# The biaxial strain in the (001) plane at which InP (zinc blende) reaches a given minimum optical phonon frequency

Search for the biaxial strain in the (001) plane that brings the minimum optical phonon frequency of InP (zinc blende) to 296 cm⁻¹, within 2 cm⁻¹. The values are calculated with Vashishta in LAMMPS. The set of possible settings is fixed. It consists of -3, -1.5, +1.5 and +3 %.

The first run is at +1.5 %. It gives 309 cm⁻¹. Too high. A single run cannot tell which way to go. The next run is at -3 %: 332 cm⁻¹. Draw a straight line through the last two results. It meets the target at roughly +4.0 %. Next run: +3 %, giving 295 cm⁻¹. That meets the tolerance, and the search stops after three runs.